To find a crystal with a band gap of 5.1 eV, within 0.1 eV, among 11 crystals of space group C2/c, we calculate the band gap of the candidates one by one, with PBE in GPAW. The structures used here were not relaxed with the same method. They had been relaxed earlier with PBEsol.

We already know the mean atomic mass of all candidates, as follows.

```
candidate  mean atomic mass (u)
CsLuC2O6                  42.79
Cu2GeO2                   46.34
Li2HfO3                   40.06
CsSbO2                    71.67
Li2ZrO3                   25.52
NaGaSi2O6                 24.49
NaNiSe2                   59.91
SrTe2C2N2                 56.41
Al2O3                     20.39
Li2CO3                    12.31
Li2TiO3                   18.29
```

Earlier results for crystals of space group C2/c show that those with a higher mean atomic mass mostly have a smaller band gap, and this guides the choice.

Our first choice is Al2O3. The result is 4.7 eV.

Too low. The next candidate, Li2TiO3, has a lower mean atomic mass of 18.29 u and gives 2.5 eV.

Contrary to the rule of thumb, Li2TiO3 took us further from the target. The mean atomic mass alone does not decide the outcome, and we carry on. Since the value is too low, we pick a candidate with a lower mean atomic mass. That is Li2CO3, at 12.31 u, which yields 5.1 eV.

This crystal satisfies the requirement, and we can stop after three runs.